Which of 16 crystals of space group P-3m1 has a mean nearest-neighbour distance of 2.943 Å, to within 0.030 Å? We calculate the mean nearest-neighbour distance with PBEsol in VASP, one candidate at a time. The following table gives the mean atomic mass of all candidates, known before the search begins.

```
candidate   mean atomic mass (u)
YScInN3                       48
Ti4Cr2CN                      40
Sc3RhRu2                      73
Al2CuAg                       56
Sr3TeO2                       70
Sn4BS2N                       70
NbMnP2                        52
K2BaS2                        56
MnCoS2                        44
Sb3Se2S                       93
Al2GaInSe6                    71
SrSi2Pb2                     112
La2SO2                        68
ZrTaWC3                       82
GePb2Se3                     121
Li2AlRhO4                     26
```

Among crystals of space group P-3m1, a higher mean atomic mass has mostly gone together with a larger mean nearest-neighbour distance in earlier results, and this guides our choice.

First we calculate Sr3TeO2 and find 2.743 Å.

Too low, then, and so the next candidate should have a higher mean atomic mass. We take ZrTaWC3 (82 u) and find 2.222 Å.

Here the rule of thumb fails: the result for ZrTaWC3 moved away from the target. The mean atomic mass alone does not fix the outcome, and we keep searching. We fall short of the target, so the next candidate is SrSi2Pb2, with a higher mean atomic mass of 112 u. Its result is 2.900 Å.

A straight line through the last two results puts the target at a mean atomic mass of about 114 u. Among the crystals left, GePb2Se3 comes nearest, with 121 u, and it gives 2.930 Å.

This value is within the tolerance, so this crystal is the one we wanted.